The question here is at which thickness of a film with (11-20) faces the electron affinity of ZnCdTe2 (P3m1) reaches 3.78 eV, within 0.03 eV. We answer it with PBE calculations in VASP 6.6.1. You can choose from 4.5, 6.8, 9 and 11.3 Å. Other settings cannot be run.

Running at 4.5 Å first, we obtain 3.24 eV. With the first run at the end of the range already too low, every remaining candidate lies on one side. The workflow picks 9 Å and obtains 3.70 eV. We keep going the same way, now to 11.3 Å, since the last step did not reach the target. The result is 3.80 eV. The result falls within the tolerance, which completes the search.